# Locating the biaxial strain in the (001) plane at which K2S3 (Cmc2_1) attains a given strain normal to the plane

For K2S3 (Cmc2_1), the question is which biaxial strain in the (001) plane brings the strain normal to the plane to -1.0 %, within 0.2 %. This is answered by calculations with PBEsol in the unnamed plane-wave code. Runs are limited to -3, -1.5, +1.5 and +3 %, and no intermediate settings are available.

Starting at -3 %, we obtain 3.1 %. Physically, a crystal that is stretched in a plane usually gets thinner across it. As the value so far is too high, the next run was made with -1.5 %, which yields 1.3 %.

Drawing a straight line through the two most recent points gives about +0.4 % for the target. The closest setting we can use is +1.5 %, and it yields -1.0 %. The deviation from the target is now within the tolerance. In all, three runs were made.